I want to know at which strain along [111] under uniaxial stress the density of Si3As4 (P-43m) comes to 4.297 g/cm³, within 0.006 g/cm³. To find out, I run PBEsol calculations in GPAW. I can only run the calculation at the following settings: -4.5, -3, -1.5 and 0 %.

At −3 % the calculation gives 4.375 g/cm³.

My result is too high at this point. Since stretching a crystal usually lowers its density, the next setting should be 0 %. It gives 4.297 g/cm³. With this I have reached 4.297 g/cm³ within the tolerance, after two runs in all.